We seek the strain along [11-20] under uniaxial stress at which Mg3Zn3SeS5 (P3m1) has a volume per atom of 21.96 Å³ (tolerance 0.01 Å³). The volume per atom is calculated with PBE, using VASP. Only -2.25, -1.5, -0.75 and 0 % may be used as settings for the runs.

We start at 0 % and obtain 22.17 Å³.

At present the value is too high. It is known that stretching a crystal usually gives it more volume, so the search moves to -0.75 %. This gives 22.11 Å³.

A straight line through the last two runs reaches the target at about -2.62 %. The nearest available setting is -2.25 %, which gives 21.97 Å³.

The result agrees with the target of 21.96 Å³ within the tolerance, so no further runs are needed.